Dependence of the volume per atom of ZnHgTeS (P3m1) on biaxial strain in the (0001) plane

We searched for the biaxial strain in the (0001) plane at which the volume per atom of ZnHgTeS (P3m1) equals 27.0 Å³ to within 0.1 Å³. All runs used r2SCAN as implemented in VASP. Calculations are available only at -0.75, 0, +0.75 and +1.5 %.

The first run, at 0 %, gave 27.3 Å³.

So far the result is too high. It is known that stretching a crystal usually gives it more volume. The search therefore moves to −0.75 %. There the value is 27.0 Å³. This meets the tolerance. In total, the search required two runs.